### Finding the pressure that gives Ti2SiGe (Pmmm) a chosen mean nearest-neighbour distance

At which pressure does the mean nearest-neighbour distance of Ti2SiGe (Pmmm) reach 2.5943 Å, within 0.0040 Å? Calculations with PET-MAD-S 1.6 in UPET answer this. Calculations are available only at 0, 5, 10 and 20 GPa.

At 0 GPa, the first result is 2.6185 Å. The result so far was too high. Since pressure usually brings the atoms closer together, the next run used 5 GPa. It gave 2.5955 Å. This is close enough to the target. The search took two runs in all.